Which of 14 crystals of space group P3m1 that contain antimony has a Debye temperature of 172.9 K, within 5.0 K? To find out, we calculate the Debye temperature with SevenNet-l3i5 in SevenNet 0.13.0, one candidate at a time.

We begin with what earlier calculations tell us: the volume per atom of every candidate, shown in the table below.

| candidate | volume per atom (Å³) |
|---|---|
| Ga2SbAs | 26.7 |
| AuPdSnSb | 22.4 |
| GaIn2Sb3 | 34.5 |
| AlGa2Sb2As | 27.8 |
| In3Sb2As | 34.3 |
| CoNiSbAs | 15.9 |
| GaInSb2 | 33.2 |
| AlB2SbP2 | 16.3 |
| AlGa4InSb6 | 31.1 |
| Ga2InSbAs2 | 27.6 |
| In3SbAs2 | 32.0 |
| AlGa3Sb3P | 27.3 |
| In2SbAs | 33.0 |
| Al3Ga3SbAs5 | 24.8 |

For crystals of space group P3m1 that contain antimony, earlier results show that the volume per atom and the Debye temperature mostly move in opposite directions, so that a larger volume per atom goes with a lower Debye temperature. We used this trend to pick the next candidate. We start with Al3Ga3SbAs5. Its Debye temperature is 287.1 K. That lies above the target, so we move to GaInSb2, which has a larger volume per atom of 33.2 Å³. The calculation gives 170.2 K. This crystal is therefore the one we set out to find, with 172.9 K as the target, and no further candidates needed checking.